To find the shear strain ε_xy at which SiC (zinc blende) has a minimum direct gap of 4.82 eV (within 0.02 eV), I ran a series of r2SCAN calculations in the unnamed code. Please keep in mind that only 0, +0.29, +0.57, +0.86, +1.14, +1.43, +1.71 and +2 % can be computed. Intermediate settings are not accessible.

At +1.71 %, the calculation gives 4.67 eV. The value is below the target. Since one point does not indicate the direction, I tried +0.57 % next, which gave 4.94 eV. Linearly, the target would be reached at about +1.08 %. The nearest setting available is +1.14 %, and it yields 4.81 eV. At +1.14 %, the result of 4.81 eV meets the target of 4.82 eV. This took three runs.